### Biaxial strain in the (0001) plane as a means to set the density of CdH2O2 (P-3m1)

This search seeks the biaxial strain in the (0001) plane at which the density of CdH2O2 (P-3m1) equals 5.127 g/cm³ within 0.010 g/cm³, computed with PET-OMAD-S+D3(BJ) in UPET 0.3.1. The accessible settings are restricted to -1, 0, +1 and +2 %.

A first calculation at +2 % yields 5.050 g/cm³. Because stretching a crystal usually lowers its density, a value that is too low points to 0 %. It gives 5.156 g/cm³.

Linear estimation puts the target at about +0.5 %. The nearest setting available is +1 %, giving 5.101 g/cm³. No setting meets the target of 5.127 g/cm³. It lies between the results for the neighbours 0 % and +1 %, both outside tolerance. +1 % comes closest, at 5.101 g/cm³, and a straight line between the two gives about +0.5 %.